## Share of As replaced by N as a means of setting the shear modulus of AlAs (zinc blende)

Calculations with PBEsol, run in VASP 6.6.1, are used to locate the share of As replaced by N at which the shear modulus of AlAs (zinc blende) comes to 37.6 GPa, with a tolerance of 3.0 GPa. Calculations are available at 0, 25, 75 and 100 % and at no other settings.

A first calculation is made at 25 % and returns 45.8 GPa. Too high as it stands, the result leaves open which direction to take, so a second calculation follows at 100 %. It yields 119.7 GPa. The value moved away from the target. A run at 0 %, on the other side, yields 39.4 GPa. Since this falls within the tolerance, the search is complete.